**Biaxial strain in the (0001) plane and the band gap of GaBP2 (R3m)**

The task is to find the biaxial strain in the (0001) plane that brings the band gap of GaBP2 (R3m) to 0.430 eV. A deviation of up to 0.070 eV is accepted. We use HSEsol in VASP. These calculations start from structures relaxed beforehand with r2SCAN. The available settings are -4.5, -3, -1.5 and 0 %. No others can be used.

At 0 %, the first run yields 1.097 eV. The search started from an extreme setting. That run gave a value that was too high. All remaining settings therefore lie on one side. The next choice was −3 %, which gave 0.553 eV. The step helped but was too small. Going on to −4.5 % gives 0.206 eV. The search stops here with no match. The results for −4.5 % and −3 % enclose the target of 0.430 eV, but neither is close enough. Of the two, −3 % is closer, with 0.553 eV. A linear estimate puts the target at about −3.5 %.